Sought is the biaxial strain in the (001) plane that brings the density of Ti2SiGe (C2/m) to 5.51 g/cm³, to within 0.01 g/cm³, as calculated with PBEsol in VASP. Results can be obtained for -3.6, -2.4, -1.2 and 0 %, and for no other settings.

At 0 %, the first run gives 5.47 g/cm³. The value so far is too low. Since stretching a crystal usually lowers its density, the next setting is -2.4 %, which gives 5.56 g/cm³.

Next comes -1.2 %, the available setting nearest to -1.1 %, where a straight line through the last two runs reaches the target. It gives 5.51 g/cm³. Since this lies within the tolerance of the target value, no further runs are needed.